I wanted to find the thickness of a film with (100) faces at which GeO2 (rutile) had an ionisation energy of 8.259 eV, to within 0.008 eV, and ran PBE+D3(BJ) calculations in CP2K to find it. The crystal structures had been relaxed with PBEsol before these calculations. The set of settings open to calculation was 6.6, 8.9, 11.1 and 13.3 Å, and nothing else.

The starting point was 6.6 Å, and the run there gave 8.416 eV.

The result from the first run, made at an end setting, was too high. Because no setting existed past that end, the search could only continue in one direction, and 8.9 Å gave 8.363 eV.

The step was in the right direction but too small. Going further to 11.1 Å gave 8.310 eV.

The result had moved toward the target without reaching it, so I pushed on to 13.3 Å and got 8.264 eV.

That matched the target of 8.259 eV within the tolerance, so I stopped.